What biaxial strain in its plane puts the film height of SiP (single layer) at 4.624 Å? Within 0.008 Å is good enough. We try settings one by one with PET-OMat-S in UPET 0.3.1. We can't pick any setting we like. We can run at -2, -1, 0, +1 and +2 %, and only there.

Start with 0 %. It comes out at 4.697 Å.

The value is too high. To see which way it moves, we need a second run. At +2 % it's 4.623 Å.

That is inside the tolerance. We end the search after two runs.

Interpolating between runs, exactly 4.624 Å would come at roughly +1.97 %.